## Selection of a crystal from crystals that contain cadmium by its lattice thermal conductivity at 300 K

Using PBEsol in VASP 6.6.1, we compute the lattice thermal conductivity at 300 K of 10 crystals that contain cadmium one by one until a candidate reaches 4 W/(m K) within 1 W/(m K). The candidates and their known mean atomic mass are as follows.

```
candidate   structure  mean atomic mass (u)
CdGeAs2         I-42d                  83.7
Cd3Te2S          P3m1                 104.1
ZnCd2SeS2        Imm2                  72.2
CdSnO3            R-3                  55.8
GaIn3Cd2O8       R-3m                  54.8
CdGeN2           R-3m                  53.3
MgCd2Se3         P3m1                  81.0
MgCdO2           Pmmn                  42.2
HgCdTe2         P-4m2                 142.1
MgCdS2          P-4m2                  50.2
```

The choice of candidates follows a trend seen in earlier results for crystals that contain cadmium. In these, a higher mean atomic mass usually comes with a lower lattice thermal conductivity at 300 K. Our first calculation, for GaIn3Cd2O8, gives 12 W/(m K). The result lies above the target, which points to HgCdTe2 with its higher mean atomic mass of 142.1 u. It yields 2 W/(m K). A lower mean atomic mass should raise the result, so we calculate Cd3Te2S, with 104.1 u, and find 4 W/(m K). The crystal thus meets the target of 4 W/(m K), and no further candidate is needed.